For SrHfBi6 (P4/mmm), the volume per atom depends on the share of Bi replaced by Sb. This search finds the share of Bi replaced by Sb that gives a volume per atom of 30.6 Å³, within 0.2 Å³. The calculations are done with PET-OMat-S in UPET. Only the settings 0, 33.3, 66.7, 83.3 and 100 % are available for runs.

At 66.7 %, the first run gives 28.5 Å³. The first value falls short of the target. To find the direction, a second run is made at 83.3 %. Its result is 28.0 Å³. The last step went in the wrong direction. The next run is at 33.3 %, on the other side. It gives 29.8 Å³. A straight line through the last two runs reaches the target at about 11 %. The nearest available setting is 0 %. The run at 0 % gives 30.6 Å³. The result matches the target of 30.6 Å³ within the tolerance. No further runs are needed.